Goal: a mean nearest-neighbour distance of 2.442 Å for NbWSeS3 (P3m1), within 0.002 Å, by adjusting the biaxial strain in the (0001) plane. All runs use PBE+D3(BJ) in GPAW. The available settings are -2.4, -1.2, 0, +1.2 and +2.4 %. I cannot run the calculation at any other value.

My first run is at 0 % and gives 2.456 Å. The value so far is too high. Since stretching a crystal usually moves its atoms apart, I moved to -2.4 %, which gave 2.441 Å.

The search is complete after two runs, as the result falls within the tolerance. Between the runs, the value would pass exactly 2.442 Å near -2.24 %.